Task: find the pressure that gives NiCu2Sn (F-43m) a Fermi velocity of 9.00 ×10⁵ m/s, within 0.03 ×10⁵ m/s. The answer comes from PBE calculations done in GPAW 26.7.0. Only 0, 5, 10 and 15 GPa are possible as settings for the runs.

The search starts at 5 GPa. The result is 8.60 ×10⁵ m/s.

The result is too low, but a single run does not show the direction. The next run, at 15 GPa, gives 9.01 ×10⁵ m/s.

That lies within the tolerance around the target of 9.00 ×10⁵ m/s. The search stops here.